Matching a set defect formation energy across point defects in crystals that contain nitrogen

The question is which of 13 point defects in crystals that contain nitrogen has a defect formation energy of 9.56 eV, within 0.40 eV. The defect formation energy is calculated for one candidate at a time with PBEsol in VASP.

The table below lists one value per candidate. That value is the outward shift of the neighbours, taken from earlier calculations.

| candidate | crystal structure | defect | mean outward shift of neighbours (Å) |
|---|---|---|---|
| InAlN2 | P3m1 | N vacancy (next to 1 Al and 3 In), cell of 35 atoms | −0.1 |
| Ge3Sn3N8 | P-6 | N vacancy (next to 2 Ge and 1 Sn), cell of 27 atoms | −0.1 |
| ZrHf3N4 | P4/mmm | N vacancy (next to 2 Hf and 4 Zr), cell of 31 atoms | 0.0 |
| Y3InN4 | Pmmm | Y-on-In antisite, cell of 32 atoms | 0.0 |
| Zr3HfTi2N6 | P-3m1 | Zr vacancy (site 1 of 2), cell of 47 atoms | 0.1 |
| YSc3InN5 | Imm2 | Sc vacancy (site 2 of 3), cell of 29 atoms | 0.2 |
| ZrNbN2 | P-6m2 | Nb vacancy, cell of 35 atoms | 0.1 |
| YSc2In2N5 | Cm | Sc vacancy (site 2 of 2), cell of 29 atoms | 0.2 |
| YSc2InN4 | P2/m | Sc-on-Y antisite, cell of 32 atoms | −0.1 |
| Si3N4 | I-43d | Si-on-N antisite, cell of 28 atoms | 0.3 |
| TiTaWN3 | P-6 | Ti-on-Ta antisite, cell of 36 atoms | 0.0 |
| Ga5InN6 | R3 | N vacancy (site 3 of 4), cell of 23 atoms | −0.1 |
| MgGeN2 | R3m | Ge-on-Mg antisite, cell of 28 atoms | −0.1 |

For point defects in crystals that contain nitrogen, the outward shift of the neighbours and the defect formation energy tend to rise together. A larger outward shift of the neighbours usually means a higher defect formation energy. The search uses this pattern. For the N vacancy in ZrHf3N4, the first candidate, the defect formation energy is 3.34 eV. The value is too low. The search moves to a larger outward shift of the neighbours. For the Sc vacancy in YSc3InN5, with 0.2 Å, the result is 9.44 eV. This is the crystal sought. The search stops after two runs.